For SiO2 (C222_1), the strain along [001] under uniaxial stress is sought at which the band gap amounts to 5.60 eV, with a tolerance of 0.01 eV. Calculations with PBE in ABINIT 10.8.3 serve to find it. The settings open to calculation are restricted to -2, -1, 0, +1 and +2 %.

The starting point is 0 %, for which 5.57 eV is found. The value obtained is too low. To establish which way to go, a further run is carried out at +2 %, which yields 5.49 eV. From a straight line through the two most recent results, the target is expected at about −0.7 %. At −1 %, the closest setting available, 5.60 eV is obtained. The target is thus met at −1 %, with 5.60 eV, after three runs.